This search aims to identify, among 14 crystals of space group P6_3/mmc, one whose mean nearest-neighbour distance equals 2.337 Å within 0.030 Å. The mean nearest-neighbour distance of each candidate is computed individually with PBEsol in GPAW. The candidates are listed below together with their mean atomic mass, which is known in advance.

| candidate | mean atomic mass (u) |
|---|---|
| MnCoSi | 47 |
| AgAu2 | 167 |
| VMo2N3 | 47 |
| NaAuSe | 100 |
| Co2Mo | 71 |
| TiCo2 | 55 |
| Ta2Al3Pt | 106 |
| NaNbSe2 | 68 |
| Rb3Sb | 95 |
| WMoN2 | 77 |
| CdB | 62 |
| VPtSi | 91 |
| Co2Ge | 63 |
| Ti2TaCrC2 | 59 |

For crystals of space group P6_3/mmc, the mean nearest-neighbour distance is mostly larger where the mean atomic mass is higher, according to earlier results. This relation informs the selection. The search starts with Rb3Sb, for which the calculation gives 3.658 Å. Because the result lies above the target, the choice falls on a crystal with a lower mean atomic mass, namely MnCoSi (47 u). The calculated value is 2.333 Å. This satisfies the tolerance, so the crystal is the one sought. The search required two runs in total.